# Searching among crystals with the spinel structure for a target lattice parameter a

Among 11 crystals with the spinel structure, one is sought with a lattice parameter a of 9.3094 Å, within 0.0700 Å. Since each lattice parameter a must be calculated with LDA in GPAW, the candidates are taken one by one. The following table gives the known mean atomic mass of every candidate.

```
candidate  mean atomic mass (u)
ZnIn2O4                   51.29
Mg2TiO4                   22.92
MgMn2S4                   37.49
ZnGa2O4                   38.40
Al2CoO4                   25.27
Co2PdS4                   50.36
In2CdS4                   67.18
Mg2GeO4                   26.46
ZnAl2O4                   26.19
Co2NiS4                   43.54
Mg2SnO4                   33.05
```

Earlier results for crystals with the spinel structure show that those with a higher mean atomic mass mostly have a larger lattice parameter a. This guides the choice of the next candidate.

The calculation for Co2NiS4, the first candidate, yields 9.1241 Å.

The value is below the target, which points to a higher mean atomic mass. Accordingly, Co2PdS4 (mean atomic mass 50.36 u) is calculated and gives 9.3584 Å.

After two runs, Co2PdS4 is found to have 9.3584 Å, which meets the target of 9.3094 Å.